# A target maximum zone-centre phonon frequency without LO shift among crystals of space group Pm

Here the search runs over 10 crystals of space group Pm. The aim is a maximum zone-centre phonon frequency without LO shift of 439.1 cm⁻¹, within 30.0 cm⁻¹, and each candidate is calculated separately with PET-OMAD-S in UPET.

The table below gives the mean atomic mass of each candidate, which is known beforehand.

\begin{tabular}{lr}
\hline
candidate & mean atomic mass (u) \\
\hline
Ge6Sn2TeSe7 & 84.60 \\
Al2Ga2SbN3 & 44.65 \\
ZrSiC2 & 35.83 \\
Ge3Sn3N8 & 49.01 \\
Al3In3Sb5N & 87.35 \\
Co2Sb2SO & 68.24 \\
HfTi2NbSi8 & 49.32 \\
YGa2BN4 & 36.90 \\
HfSi4PbN8 & 43.58 \\
AlGa2InSb4 & 96.04 \\
\hline
\end{tabular}

In earlier results for crystals of space group Pm, the crystals whose mean atomic mass is higher mostly have a maximum zone-centre phonon frequency without LO shift that is lower. This trend guides the choice.

We begin with Co2Sb2SO and obtain 401.0 cm⁻¹. To bring the value up, we move to a lower mean atomic mass and take HfTi2NbSi8, at 49.32 u. The calculation gives 447.1 cm⁻¹. This crystal satisfies the search, which ends here after two runs.